The task: find the thickness of a film with (001) faces at which Tc (fcc) has a work function of 4.14 eV, to within 0.02 eV. We compute with PBE in PySCF. Only 3.9, 7.7, 11.6 and 15.5 Å are available as settings for the runs.

We begin with 11.6 Å. The result is 4.46 eV.

The result lies above the target. To find the direction, we run at 15.5 Å, which yields 4.49 eV.

Since the step went the wrong way, we go to 3.9 Å on the other side and get 4.13 eV.

With this run the target 4.14 eV is met within the tolerance. The search is complete after three runs.